Search for a target density among crystals that contain chlorine

This section looks for a density of 4.03 g/cm³, to within 0.10 g/cm³, among 17 crystals that contain chlorine. The density of each candidate is computed separately with PET-MAD-S 1.6 in UPET 0.3.1.

The table below gives the known mean atomic mass of every candidate.

| candidate | structure | mean atomic mass (u) |
|---|---|---|
| Ca4Cl5F3 | P-43m | 32.9 |
| LaCuAsCl | R3m | 78.2 |
| K4Br3Cl | Pm-3m | 53.9 |
| Cs2AuAsCl6 | Fm-3m | 75.0 |
| CuCl | I4_1/amd | 49.5 |
| Na2PtCl6 | Fm-3m | 50.4 |
| Rb2SnI4BrCl | I4mm | 101.4 |
| Ca3PCl3 | Pm-3m | 36.8 |
| In2AuCl3 | P-3m1 | 88.8 |
| Rb2CdI3Cl | Immm | 99.9 |
| CuBiSCl2 | Cmcm | 75.1 |
| Li4Br3Cl | Pm-3m | 37.9 |
| CsCl | zinc blende | 84.2 |
| Li3BrCl2 | Immm | 28.6 |
| MgZnCl4 | I4_1/amd | 38.6 |
| Sc2PCl3 | P4/mmm | 37.9 |
| BaSrCl4 | Pmmn | 61.1 |

Since earlier results for crystals that contain chlorine mostly pair a higher mean atomic mass with a higher density, the candidates are chosen accordingly.

For the first candidate, Li3BrCl2, the density comes out as 2.64 g/cm³.

Being below the target, this calls for a higher mean atomic mass. BaSrCl4, at 61.1 u, gives 3.31 g/cm³.

A straight line through the last two results puts the target at a mean atomic mass of about 96.0 u. Of the remaining candidates, Rb2CdI3Cl comes nearest (99.9 u) and gives 4.05 g/cm³.

This crystal satisfies the tolerance and is the one looked for, and the search concludes after three runs.